A volume per atom of 13.36 Å³, within 0.50 Å³, is sought among 11 crystals that contain aluminium, calculating the candidates one by one with rSCAN in GPAW 26.7.0.

For all candidates, the mean atomic mass is known in advance:

```json
[
  {"candidate": "AlN (P6_3/mmc)", "mean atomic mass (u)": 20.49},
  {"candidate": "Al2AsP (P-4m2)", "mean atomic mass (u)": 39.96},
  {"candidate": "AlGaSe2 (I4/mcm)", "mean atomic mass (u)": 63.66},
  {"candidate": "Li2AlRh (F-43m)", "mean atomic mass (u)": 35.94},
  {"candidate": "AlGa3P4 (Amm2)", "mean atomic mass (u)": 45.01},
  {"candidate": "AlGaCu2O4 (P-3m1)", "mean atomic mass (u)": 35.97},
  {"candidate": "GaAlP2 (P3m1)", "mean atomic mass (u)": 39.66},
  {"candidate": "Al2AsP (R3m)", "mean atomic mass (u)": 39.96},
  {"candidate": "Al2GaAs2P (P3m1)", "mean atomic mass (u)": 50.75},
  {"candidate": "AlGa2Co2 (P-3m1)", "mean atomic mass (u)": 56.86},
  {"candidate": "SrAl2B2Se7 (R32)", "mean atomic mass (u)": 59.67}
]
```

For crystals that contain aluminium, earlier results show that a higher mean atomic mass mostly goes with a larger volume per atom, and this guides the choice.

First, AlGa3P4 is calculated, giving 20.53 Å³.

Since the result is too high, Li2AlRh is taken next, with its lower mean atomic mass of 35.94 u. It gives 13.33 Å³.

The result meets the target of 13.36 Å³ within the tolerance, so this is the crystal sought.